**Tuning the transverse strain of In6Se7 (P2_1/m) by strain along [100] under uniaxial stress**

At which strain along [100] under uniaxial stress does the transverse strain of In6Se7 (P2_1/m) come to 0.35 %? The answer is found by calculations with PBEsol in the unnamed code. A deviation of up to 0.07 % is accepted. The available settings are limited to -2, -1, +1 and +2 %.

A first calculation is made at +2 %. It returns -0.65 %.
The current value is too low. It is known that a crystal that is stretched in one direction usually shrinks across it. The search therefore moves to +1 %, which gives -0.33 %.
The last two results define a straight line. This line meets the target at about -1.1 %. The next run uses the nearest setting, -1 %, and gives 0.33 %.
The result is close enough to the target. The search finishes after three runs.